Here I determine, with MACE-MPA-0 calculations in MACE 0.3.16, the share of Si replaced by Ge at which MoSi2 (P6_222) has a density of 6.31 g/cm³ within 0.10 g/cm³. The available settings are 0, 33.3, 50, 83.3 and 100 %, and I have no runs between them.

My first run is at 33.3 % and yields 7.15 g/cm³. The result lies above the target, but the direction is not yet clear from one run, so I try 0 %. That gives 6.25 g/cm³. That is close enough to the target of 6.31 g/cm³, and the search ends here. Exactly 6.31 g/cm³ would correspond to about 2.2 %, interpolated between the runs.